## Required strain along [110] under uniaxial stress for a target density in SnO2 (rutile)

This memo tracks a search on SnO2 (rutile). The strain along [110] under uniaxial stress is varied until the density is 6.591 g/cm³ within 0.008 g/cm³. All runs use PET-OMat-S in UPET. The run grid is fixed at -0.8, 0, +0.8 and +1.6 %. Points between these settings cannot be run.

We begin at 0 % and get 6.606 g/cm³. The last result was too high. The next step follows because stretching a crystal usually lowers its density. It is +1.6 %, which gives 6.526 g/cm³. The target lies between the results at 0 % and +1.6 %. Next is +0.8 %, between them. It gives 6.566 g/cm³. No setting meets the tolerance. The target 6.591 g/cm³ lies between the results for 0 % and +0.8 %, two neighbouring settings. Neither is close enough. The nearest is 0 %, with 6.606 g/cm³. A straight line between the two results reaches the target at about +0.30 %.